Task: among 14 crystals that contain arsenic, find one with a band gap of 1.00 eV, within 0.06 eV. Method: HSE06. Program: VASP. One candidate per run. The crystal structures were relaxed beforehand with PBEsol, a different method. The table gives the known mean atomic mass of each candidate.

```
candidate      structure  mean atomic mass (u)
CdGeAs2             Aem2                    84
HgSbAs               R3m                   132
Al4SbAs3           P-43m                    57
Hg2AsBr             P3m1                   139
Ga4Ag2As2Se3S         C2                    76
CaMnAsF           P4/nmm                    47
Li3As             P6/mmm                    24
TaPb2AsO6           Pmm2                    77
AlInAs2           Pmc2_1                    73
In5SbAs4           I-4m2                   100
Al2BAsP2            P3m1                    34
NiAs2               C2/c                    70
NaMnAs            P4/nmm                    51
Ga2In4SbAs2P3         Cm                    80
```

Guide for the search: in earlier results for crystals that contain arsenic, the band gap is mostly smaller where the mean atomic mass is higher.

Run 1 is for HgSbAs. It gives 0.00 eV. This is too low. The next choice is CdGeAs2, whose mean atomic mass is lower, at 84 u. It gives 0.00 eV. Too low. So the next candidate has a lower mean atomic mass. This is Al2BAsP2, at 34 u. Result: 1.69 eV. Above the target. Next candidate: NiAs2, with a higher mean atomic mass of 70 u. Result: 1.02 eV. It matches 1.00 eV within the tolerance. The search ends with this crystal.